## Finding the share of S replaced by Te that gives BaS (rock salt) a chosen band gap

The task is to find the share of S replaced by Te at which the band gap of BaS (rock salt) reaches 2.55 eV, within 0.03 eV. Calculations with r2SCAN+D3(BJ) in VASP answer it. Only 0, 25, 50, 75 and 100 % can be used. Other settings are not available for runs.

The opening run uses 75 %. It yields 2.05 eV.

The value is below the target. One run does not show which way to go. So a second run is made at 25 %, giving 2.30 eV.

The target is still ahead in the same direction. The next setting is 0 %. It yields 2.56 eV.

That is close enough to 2.55 eV. No further runs are needed.